Which of the 13 crystals of space group P3m1 has a band gap of 0.18 eV? A result within 0.04 eV is accepted, and the band gap is obtained for each candidate separately from PBE+D3 calculations in SIESTA. Earlier calculations give the formation energy of the candidates, which is tabulated below.

| candidate | formation energy (eV/atom) |
|---|---|
| Ga2InSb2As | −0.1999 |
| AlGa2InP4 | −0.4080 |
| Hg8Te2Se3S3 | −0.2600 |
| ZnCdTe2 | −0.3081 |
| Cd2PbTe3 | −0.2940 |
| Zn2TeSe | −0.4007 |
| AlGa2InSb4 | −0.1327 |
| ZnHgSe2 | −0.4371 |
| AlGaSbP | −0.2845 |
| Al2SbAs | −0.2949 |
| MgHgSe2 | −0.7959 |
| LiAuIBr | −0.8503 |
| AlGa2InAs4 | −0.3434 |

The selection is guided by earlier results for crystals of space group P3m1, in which a higher formation energy mostly accompanies a smaller band gap.

For MgHgSe2, taken first, the band gap comes out as 0.63 eV.

The value lies above the target. A candidate with a higher formation energy is therefore needed, and ZnHgSe2, with −0.4371 eV/atom, is calculated, giving 0.18 eV.

The crystal sought has thus been found, after two runs.